Finding the share of S replaced by Se that gives InS (Pnnm) a target maximum zone-centre vibration frequency

We want the share of S replaced by Se at which InS (Pnnm) has a maximum zone-centre vibration frequency of 325 cm⁻¹, to within 4 cm⁻¹. The runs use PET-MAD-S 1.6+D3(BJ) in UPET. The available settings are 0, 25, 50, 75 and 100 %. There are no runs at any other setting.

The first calculation, at 100 %, yields 237 cm⁻¹.

Too low at an extreme setting means the search can only move one way. The next run uses 75 % and returns 300 cm⁻¹.

The last step helped but fell short, so 25 % next. It gives 326 cm⁻¹.

That is within the tolerance, so the search stops here.